## Finding the thickness of a film with (010) faces at which CoNiSi2 (Pmc2_1) reaches a set work function

Target: a work function of 3.890 eV for CoNiSi2 (Pmc2_1), with a tolerance of 0.001 eV. The setting to vary is the thickness of a film with (010) faces, and the calculations use PBE in SIESTA. The crystal structures had been relaxed with PBEsol before these calculations. We can only run the calculations at 5.7, 11.5, 17.2 and 23 Å.

At 23 Å, the first result is 3.887 eV.
The value from the first run, made at the extreme setting, is too low. With only one direction left, we take 17.2 Å next. The result is 3.890 eV.
This meets the target of 3.890 eV within the tolerance. The search is complete.